### Adjusting the mean nearest-neighbour distance of CdBr2 (single layer) by varying the biaxial strain in its plane

The question is at which biaxial strain in its plane the mean nearest-neighbour distance of CdBr2 (single layer) reaches 2.8399 Å, within 0.0010 Å. Calculations with PET-OMat-S in UPET provide the answer. Only the settings -0.75, 0, +0.75 and +1.5 % can be examined, as the runs are restricted to these values.

The first calculation, at +0.75 %, gives 2.8328 Å.

Because stretching a crystal usually moves its atoms apart, a result that is too low points to the side of the range where +1.5 % lies, and the run at that setting gave 2.8396 Å. That result falls within the tolerance, which brought the search to an end.